### Finding the pressure that gives Rb2Se (antifluorite) the right mean nearest-neighbour distance

The aim here is to find the pressure at which the mean nearest-neighbour distance of Rb2Se (antifluorite) reaches 3.442 Å, within 0.006 Å. Calculations with r2SCAN in GPAW 26.7.0 provide the answer. Runs are available at 0, 0.5, 1 and 2 GPa and at no other settings.

Starting at 0 GPa, the calculation returns 3.481 Å. So far the result is too high. Physics offers a guide here: pressure usually brings the atoms closer together. Following that hint, the next run uses 0.5 GPa and yields 3.446 Å. With that, the target of 3.442 Å is met within the tolerance, and two runs turned out to be enough.